Screening of crystals that contain nitrogen by mean nearest-neighbour distance

Which of 11 crystals that contain nitrogen has a mean nearest-neighbour distance of 1.5998 Å, within 0.0200 Å? The mean nearest-neighbour distance is calculated with WC in GPAW 26.7.0, one candidate at a time.

The candidates are listed with their known mean atomic masses:

| candidate | structure | mean atomic mass (u) |
|---|---|---|
| ScGaN2 | P4/mmm | 36 |
| LaN | rock salt | 76 |
| In4PN3 | P-43m | 67 |
| BaTaNO2 | P4mm | 73 |
| VN | NiAs type | 32 |
| Zr2HfTiN2 | Amm2 | 73 |
| Ta2WCN2 | P-6m2 | 98 |
| AlGaPN | R3m | 35 |
| MnN | rock salt | 34 |
| SiN2 | Pa-3 | 19 |
| SnN | rock salt | 66 |

For crystals that contain nitrogen, a higher mean atomic mass has mostly been found together with a larger mean nearest-neighbour distance in earlier results. The next candidate was selected on this basis. The first candidate is Zr2HfTiN2. Its mean nearest-neighbour distance comes out as 2.1673 Å. Since the result is too high, SiN2 follows, its mean atomic mass being lower at 19 u. It gives 1.6067 Å. With this result the search ends, since this crystal is the one being looked for.